# The strain along [100] under uniaxial stress at which CaHfAl2O6 (Imm2) reaches the wanted band gap

The question was at which strain along [100] under uniaxial stress the band gap of CaHfAl2O6 (Imm2) reaches 3.981 eV, to within 0.006 eV. I've tried to answer it with LDA calculations in GPAW. The crystal structures themselves come from an earlier relaxation with PBEsol. The calculations can only be run at -1.2, 0, +1.2 and +2.4 %.

The first run, at −1.2 %, gave 4.111 eV. The first run used a setting at one end of the range, and its result was too high. That leaves only the settings on one side, so I tried +1.2 % next, which gave 4.029 eV. Fitting a straight line to the last two runs points to about +2.6 %. The run at +2.4 %, as close to that as the settings allow, gave 3.984 eV. That falls within the tolerance, so no further runs were needed.

All the runs are set out below in chronological order.

| strain (%) | band gap (eV) |
|---|---|
| −1.2 | 4.111 |
| 1.2 | 4.029 |
| 2.4 | 3.984 |